The aim is to find the biaxial strain in the (0001) plane at which Y2C (R-3m) has a Fermi velocity of 2.132 ×10⁵ m/s, to within 0.020 ×10⁵ m/s. The runs use LDA in SIESTA 5.4.2. The settings available for the runs are 0, +1.5, +3 and +4.5 %, and no others.

First setting: 0 %. Result: 2.279 ×10⁵ m/s. The value from the first run, made at the extreme setting, is too high. With only one direction left, we take +1.5 % next. The result is 2.137 ×10⁵ m/s. That is within the tolerance, and the search ends after two runs.